I want the biaxial strain in the (110) plane that brings the maximum zone-centre phonon frequency without LO shift of WO3 (ReO3 type) to 583 cm⁻¹, within 6 cm⁻¹, and I find it through PBE calculations in GPAW 26.7.0. Runs are possible at -3, -2, -1 and 0 %, and at no settings outside this list.

At 0 %, the first calculation yields 550 cm⁻¹. Run one was made at the extreme setting and fell short of the target. With the remaining settings all on one side, −1 % came next. Its result was 583 cm⁻¹. The value is within the tolerance, which completes the search in two runs.